Search for the share of Ti replaced by Sn at which TiO2 (P6_222) reaches a target mean nearest-neighbour distance

Sought: the share of Ti replaced by Sn at which TiO2 (P6_222) has a mean nearest-neighbour distance of 1.8080 Å, within 0.0040 Å. Calculated with PBEsol in VASP. No settings other than 0, 33.3, 66.7 and 100 % are available for runs.

The first run, at 100 %, gives 1.9341 Å. The result of the first run, made at an end of the range, is too high. Only settings on one side are left, and 33.3 % comes next, giving 1.8178 Å. The change was in the right direction but insufficient, so 0 % is next: 1.8083 Å. The result is within the tolerance, and the search stops.